## Finding a target band gap among crystals that contain gallium

The search covers 12 crystals that contain gallium. Target: a band gap of 3.33 eV, within 0.10 eV. Each run is one SCAN calculation in VASP 6.6.1 for one candidate. These calculations start from structures relaxed with PBEsol.

The mean atomic mass is already known for each candidate. The table lists it.

```json
[
  {"candidate": "Nb3Ga (Pm-3n)", "mean atomic mass (u)": 87},
  {"candidate": "Sc3GaN4 (R-3m)", "mean atomic mass (u)": 33},
  {"candidate": "GaGe2Sb3Se8 (C222)", "mean atomic mass (u)": 87},
  {"candidate": "Ga2SbAs (P3m1)", "mean atomic mass (u)": 84},
  {"candidate": "Ga2CdGeN4 (I-4)", "mean atomic mass (u)": 48},
  {"candidate": "GaCd2AgS4 (Pmn2_1)", "mean atomic mass (u)": 66},
  {"candidate": "V3Ga (Pm-3n)", "mean atomic mass (u)": 56},
  {"candidate": "YAl2GaO6 (Cm)", "mean atomic mass (u)": 31},
  {"candidate": "Al2GaN3 (P3m1)", "mean atomic mass (u)": 28},
  {"candidate": "Ga2TeS2 (I4_1md)", "mean atomic mass (u)": 66},
  {"candidate": "AlGa2InSb4 (R3m)", "mean atomic mass (u)": 96},
  {"candidate": "AlGaIn2O6 (P-6m2)", "mean atomic mass (u)": 42}
]
```

We use a trend from earlier results. In crystals that contain gallium, the band gap is mostly smaller when the mean atomic mass is higher.

1. We calculate AlGaIn2O6 first. It gives 2.40 eV.
2. The result is below the target. Next: a crystal with a lower mean atomic mass, namely Al2GaN3 (28 u). Result: 3.37 eV.

So this is the crystal we were looking for.